Goal: find the pressure that brings the lattice parameter a of AlInAs2 (R3m) to 4.0839 Å, give or take 0.0070 Å. Method: rSCAN, code: VASP. Only 0, 2, 4 and 8 GPa are available as settings for a run.

The first run, at 0 GPa, gives 4.1618 Å. Our last value was too high, and since pressure usually shortens the lattice parameters, we know where to look next. The run at 2 GPa gives 4.1215 Å.

A straight line through the last two runs reaches the target at about 3.9 GPa. The nearest setting we can use is 4 GPa, and it gives 4.0864 Å. The result lies within the tolerance, and we stop the search at this point.